The question is which biaxial strain in the (0001) plane brings the mean nearest-neighbour distance of Bi2Te3 (R-3m) to 3.100 Å within 0.001 Å. It is answered by runs with PBE+D3(BJ) in GPAW. Runs are possible only at -1.6, -0.8, 0, +0.8 and +1.6 %.

A first calculation at -1.6 % yields 3.086 Å.

So far the value is too low. It is known that stretching a crystal usually moves its atoms apart. This points to 0 % as the next setting. The result is 3.100 Å. This is within the tolerance of the target. The search ends with two runs in total.